Using mBJ in VASP, I calculate the band gap of one candidate at a time, looking among 12 crystals of four elements for a value of 2.6 eV within 0.1 eV. Before these calculations, all structures were relaxed with r2SCAN. The table shows the mean atomic mass, which is known for all candidates.

```
candidate    structure  mean atomic mass (u)
SrAl2SnO6          R32                    36
ZnAu2GeS4        I-42m                    83
Ga4TeSeS2         Ama2                    69
ZnAlInO4          Imma                    39
Mg2Hg2SeS3        P3m1                    78
YScAl4N6            Cm                    27
LaYTa2O8            C2                    60
Hf3SiGe2N8          Pm                    59
AlGa5Sb4As2         Cm                    84
Cs2AgBiF6        Fm-3m                    70
SrCaTi2O6       P4/mmm                    32
AlGa2In3Sb6       C222                   103
```

Among crystals of four elements, a higher mean atomic mass has mostly gone with a smaller band gap in earlier results. This guides which candidate I try next.

First, Cs2AgBiF6: 4.1 eV. The result is above the target. Next is AlGa5Sb4As2, whose mean atomic mass is higher at 84 u. It gives 0.8 eV. The linear estimate from the last two runs is a mean atomic mass near 76 u. The closest remaining candidate is Mg2Hg2SeS3, at 78 u. It gives 1.5 eV. After three runs, I find no untried candidate with a mean atomic mass between 70 u and 78 u, which is the range where the results so far and the search rule place the wanted crystal. The closest result was that of Mg2Hg2SeS3, at 1.5 eV.